# The pressure at which Sn2SeS3 (P3m1) reaches a given band gap

This part of the data set asks at which pressure the band gap of Sn2SeS3 (P3m1) reaches 0.418 eV, within 0.009 eV. The answer comes from calculations with LDA in FLEUR. The calculations use structures that had first been relaxed with PBE+D3(BJ). The data set contains runs for 0, 1, 2 and 4 GPa, and for no other settings.

Starting at 4 GPa, the calculation gives 0.225 eV. The first run used a setting at one end of the available range, and its value came out too low. Only settings on one side of it remain, so the next run uses 2 GPa. It gives 0.399 eV. That moved toward the target without reaching it. Going further, to 0 GPa, gives 0.454 eV. The last two runs define a straight line that meets the target at about 1.3 GPa. The nearest setting available is 1 GPa, where the calculation gives 0.422 eV. This is within the tolerance, and the search ends after four runs.